Which of 12 crystals of three elements had a density of states near the Fermi level of 0.454 states/eV per atom, within 0.030 states/eV per atom? To find out, we calculated the density of states near the Fermi level of one candidate at a time, using r2SCAN in Quantum ESPRESSO 7.5. The structures used here came from an earlier relaxation with PBEsol. To guide the search, we used the mean atomic mass, which was already known for all candidates. The table below gives it.

```
candidate  structure  mean atomic mass (u)
ZrTiSi2       Pmc2_1                 48.82
Li2HfTa         Pmm2                 93.33
MoSiC2        P6_3mc                 37.01
HfTiMo2         P2/m                104.56
NiPtRu2         P3m1                113.98
BaCoO3      P6_3/mmc                 48.85
Ni6BC2         P-62m                 43.00
LaRu3Si2      P6/mmm                 83.05
Rb3Y2P3         R-3m                 65.89
Fe6CoPt       P4/mmm                 73.64
ScVSi2        Pmc2_1                 38.02
CoRe6Mo        P-6m2                159.02
```

Among crystals of three elements, a higher mean atomic mass had mostly gone together with a higher density of states near the Fermi level in earlier results. This pattern helped us decide which candidate to try.

Our first calculation was for HfTiMo2, which gave 1.024 states/eV per atom. We were above the target. Following the rule of thumb, we tried MoSiC2, whose mean atomic mass of 37.01 u is lower. The result was 0.314 states/eV per atom. We drew a straight line through the last two results. It reached the target at a mean atomic mass of about 50.33 u, so we took BaCoO3, the closest remaining candidate at 48.85 u. It gave 0.435 states/eV per atom. The value lay within the tolerance, so this crystal was the one, and the search was complete after three runs.